The aim is to identify, among 13 films that contain selenium, one whose electron affinity equals 4.75 eV within 0.05 eV. Each candidate is calculated separately in GPAW using PBE.

For each candidate, the band gap is available from earlier work and appears in the table below.

```
candidate         crystal structure                    film  band gap (eV)
Ti3Se2O4(001)                     –  7 Å, Se at the surface          0.652
Cd3Te2Se(010)                  Imm2                  13.8 Å          1.065
InAuTeSe(11-20)                 R3m                   9.1 Å          0.705
BiSb3Te4Se2(010)                 Cm                   4.2 Å          1.596
Ga2Se3(010)                      Cc                  18.0 Å          1.211
Sb2Te2Se(010)                    Cm                   4.2 Å          1.470
PdTeSe(11-20)                  P3m1                   4.0 Å          0.423
ZnAg2SiSe4(100)                 I-4                  12.0 Å          1.200
GaInTeSe(100)                    C2                  12.7 Å          0.801
Cd2TeSe(11-20)                 P3m1                   6.8 Å          1.665
Zn4TeSeS2(010)                   Cm                  10.1 Å          1.905
CdSe(11-20)               NiAs type                   6.1 Å          1.035
Zn2TeSe(11-20)                  R3m                   6.3 Å          1.738
```

In earlier results for films that contain selenium, those with a larger band gap have, for the most part, a smaller electron affinity. The selection of candidates takes this into account. Calculated first, Ti3Se2O4(001) gives an electron affinity of 5.45 eV. With the value too high, Ga2Se3(010) is chosen next for its larger band gap of 1.211 eV. The calculation returns 4.23 eV. A linear estimate from the two most recent results places the target near a band gap of 0.973 eV. The closest remaining candidate is CdSe(11-20) (1.035 eV), which yields 4.72 eV. The deviation from the target is within the tolerance, which identifies this crystal as the one sought.